Our aim is a crystal with a maximum zone-centre phonon frequency without LO shift of 769.5 cm⁻¹, within 20.0 cm⁻¹, among 11 crystals that contain bismuth. We calculate candidates one after the other with PET-OMat-S in UPET. The table below lists the mean atomic mass of each candidate, which is already known.

| candidate | mean atomic mass (u) |
|---|---|
| NbMnBi2 (P-3m1) | 141.45 |
| Zn6GaBi (R-3m) | 83.87 |
| Ga2InBi3 (I-4m2) | 146.87 |
| InNi6Bi (Pmm2) | 84.49 |
| CoRhBiAs (P3m1) | 111.44 |
| CaLiBi (P4/nmm) | 85.33 |
| ScTiBi2O6 (R3) | 60.68 |
| Lu3CoPt2Bi3 (Imm2) | 177.88 |
| AlFeBi2O6 (Fm-3m) | 59.68 |
| MnFeBi (P-62m) | 106.59 |
| ScBiN2 (C2/m) | 70.49 |

The choice follows a trend from earlier results for crystals that contain bismuth: where the mean atomic mass is higher, the maximum zone-centre phonon frequency without LO shift is mostly lower.

The search begins with CoRhBiAs. Its maximum zone-centre phonon frequency without LO shift is 239.9 cm⁻¹. The result is too low, so we move to a crystal with a lower mean atomic mass: ScTiBi2O6, with 60.68 u. It gives 624.6 cm⁻¹. To bring the value up, we take AlFeBi2O6, a crystal with a lower mean atomic mass of 59.68 u. The result is 760.3 cm⁻¹. The result identifies this crystal as the one sought, which completes the search.